**Screening crystals that contain germanium for a target minimum direct gap**

We want to find, among 11 crystals that contain germanium, one whose minimum direct gap is 2.697 eV to within 0.070 eV. Each candidate is calculated in turn with PBEsol+U in Quantum ESPRESSO. Before these calculations, all structures were relaxed with PBE. Each candidate's mean atomic mass is known in advance, as shown in the following table.

| candidate | mean atomic mass (u) |
|---|---|
| ZrTiGe2O6 (Fm-3m) | 38.03 |
| TiGeO3 (Amm2) | 33.70 |
| Sr2Si2GeO8 (P4bm) | 33.23 |
| SiGeO4 (Cmmm) | 27.45 |
| TiGeO4 (P-42_1m) | 30.75 |
| TiGeO4 (Cmmm) | 30.75 |
| Zr2GeSnO8 (I-42m) | 41.81 |
| Ti3GeO8 (Cmmm) | 28.69 |
| Si3GeO8 (Cmmm) | 23.74 |
| SiGeO4 (I4_1md) | 27.45 |
| GeSn3O8 (Cmmm) | 46.40 |

To pick candidates, we rely on what earlier results for crystals that contain germanium show: those with a higher mean atomic mass mostly have a smaller minimum direct gap.

A first calculation for TiGeO4 (Cmmm) gives a minimum direct gap of 1.458 eV. Below target. The next choice is Si3GeO8, with a lower mean atomic mass of 23.74 u. Its result is 3.532 eV. The target lies below this value. The next crystal should have a higher mean atomic mass, and SiGeO4 (Cmmm), at 27.45 u, is chosen. Its result is 2.683 eV. Since the result agrees with the target value, 2.697 eV, within the tolerance, this is the crystal we wanted.